Search among crystals of space group Pmmm that contain ruthenium for a target bulk modulus

We search 10 crystals of space group Pmmm that contain ruthenium for a bulk modulus of 197 GPa within 5 GPa. The bulk modulus of each candidate is calculated separately with MACE-MPA-0 in MACE.

The table below gives the mean nearest-neighbour distance of each candidate. All values come from earlier calculations.

```
candidate    mean nearest-neighbour distance (Å)
CoNiRu2                                     2.59
Co2IrRuSi8                                  2.35
Co3Cu2Ru                                    2.46
Ni2RuMo                                     2.57
CoIrRuW                                     2.66
Ta3NbRu4                                    2.73
TaCoIrRu                                    2.70
MnCoNiRu                                    2.56
TiCoPtRu                                    2.66
Mn3In2Ru3C2                                 2.18
```

For crystals of space group Pmmm that contain ruthenium, earlier results link the mean nearest-neighbour distance to the bulk modulus. Those with a larger mean nearest-neighbour distance mostly have a higher bulk modulus. The search makes use of this trend. Candidate 1 is CoIrRuW. Its bulk modulus is 321 GPa. The result is above the target. A smaller mean nearest-neighbour distance is chosen next: Mn3In2Ru3C2, with 2.18 Å, which gives 185 GPa. The value lies below the target. The next choice is Co3Cu2Ru, with a larger mean nearest-neighbour distance of 2.46 Å. It gives 196 GPa. Co3Cu2Ru meets the target with 196 GPa after three runs.